A target density among crystals that contain platinum

Here we have 12 crystals that contain platinum, and we want the one whose density is 7.8 g/cm³, give or take 0.1 g/cm³. The density of each candidate gets calculated with rev-vdW-DF2 in VASP, one after the other.

What we have to start with is the mean atomic mass of each one:

| candidate | mean atomic mass (u) |
|---|---|
| PtSnSe4 (P2/m) | 105 |
| TiPtMo2Te8 (Pmm2) | 121 |
| CdPtCl6 (R-3m) | 65 |
| TaPt2Se6 (P-3m1) | 116 |
| Pt4Te3Se4S (Pm) | 126 |
| PtSbS3 (C2/m) | 83 |
| PtReS4 (P2/m) | 85 |
| PdPtTe4 (P2_1/c) | 135 |
| PtWTe2Se2 (P2/m) | 132 |
| VPt2Se6 (P-3m1) | 102 |
| Pt2SnTe6 (P-3m1) | 142 |
| Hg2Pt (P4/mmm) | 199 |

So for crystals that contain platinum, earlier results say the mean atomic mass and the density mostly rise together. A higher mean atomic mass tends to mean a higher density, and we pick on that basis.

We start with PtWTe2Se2, whose density comes out as 9.0 g/cm³.

The value is too high. A crystal with a lower mean atomic mass is taken next, TaPt2Se6 (116 u), and gives 8.8 g/cm³.

The result exceeds the target, and the search turns to a lower mean atomic mass. The choice is VPt2Se6, at 102 u, which yields 8.1 g/cm³.

That is too high, so a crystal with a lower mean atomic mass comes next: PtReS4, with a mean atomic mass of 85 u. It gives 7.8 g/cm³.

So the search is over, since this crystal is the one being looked for.